This section seeks the biaxial strain in the (0001) plane that brings the volume per atom of NbBiSe4 (P-6m2) to 24.0 Å³ within 0.1 Å³, using a series of PBE+D3(BJ) calculations in VASP. The set of settings at which calculations were possible is limited to -3.6, -2.4, -1.2 and 0 %.

At −3.6 %, the initial run yields 22.9 Å³. The search has so far produced a value that is too low. As stretching a crystal usually gives it more volume, the next run is made at −2.4 %, which returns 23.3 Å³. The last two results, joined by a straight line, indicate a setting of about −0.3 %. The next run uses the closest available value, 0 %, and gives 24.0 Å³. The result is therefore within the tolerance, and the search concludes.